The question was at which thickness of a hydrogen-capped film with (10-10) faces SiSn (P-3m1) would have a minimum direct gap of 0.835 eV, to within 0.050 eV. Calculations with r2SCAN in VASP 6.6.1 were used to answer it. Runs were possible only at the settings 3.7, 7.3, 11 and 14.7 Å, so the calculations were limited to these values.

A first run was made at 11 Å. It gave 0.981 eV.

The value was above the target. Since one run could not show the direction, a second run was made at 7.3 Å, which gave 1.224 eV.

Since the last step went in the wrong direction, the next run was made on the other side, at 14.7 Å, and gave 0.849 eV.

This result was close enough to the target of 0.835 eV, and the search was stopped after three runs.